This entry follows a search among 14 crystals of space group Cm for a band gap of 1.68 eV, to within 0.07 eV. Each candidate was calculated in turn with SCAN in VASP 6.6.1. Structures were relaxed with r2SCAN first, and the properties were then calculated on those fixed structures with a different method. Below are the candidates with their mean atomic mass, a property known in advance.

| candidate | mean atomic mass (u) |
|---|---|
| Zr2HfMoC2N2 | 64 |
| Ta5NbN3 | 116 |
| AlGa2In3Sb6 | 103 |
| ScHfVW2Mo | 123 |
| Si3Ge3SnC | 54 |
| AlIn3As4 | 84 |
| Sr2LiPt | 94 |
| Al3Ga3SbAs3P2 | 58 |
| AlIn3P4 | 62 |
| Cd2Hg2Te3Se | 136 |
| Zn5HgTe6 | 108 |
| AlIn3N4 | 53 |
| YScAl4N6 | 27 |
| B6PN5 | 14 |

Within crystals of space group Cm, the mean atomic mass and the band gap have mostly moved in opposite directions in earlier results: a higher mean atomic mass, a smaller band gap. That helps decide where to look.

1. A first calculation for Al3Ga3SbAs3P2 yields a band gap of 0.93 eV.
2. Below the target, so the search turns to a lower mean atomic mass. For B6PN5, with a mean atomic mass of 14 u, the result is 1.67 eV.

That matches the target of 1.68 eV, and the search ends with this crystal.